The aim is to find the pressure at which NaIO4 (I4_1/a) has a band gap of 3.809 eV, within 0.008 eV. Method: HSE06@PBE in GPAW. Structures had been relaxed with PBE before these calculations. Runs are possible only at the following settings: 0, 3, 6 and 12 GPa.

Starting at 0 GPa gives 3.933 eV.

Starting at the extreme setting left a value that is too high. Every remaining setting lies on one side. The next run uses 6 GPa and gives 3.813 eV. This is within the tolerance of the target, so the search ends.